This work finds, by PBEsol calculations with Quantum ESPRESSO 7.5, the pressure for which the lattice thermal conductivity at 300 K of K2Se (antifluorite) equals 3.89 W/(m K) to within 0.10 W/(m K). Within this study, simulations are restricted to 0, 1, 2 and 4 GPa.

We start at 0 GPa and obtain 2.89 W/(m K). Starting from the outermost setting produced a result that was too low. This leaves one side of the range, and 1 GPa is tried next, giving 3.95 W/(m K). This value is within the tolerance, and the search stops here after two runs.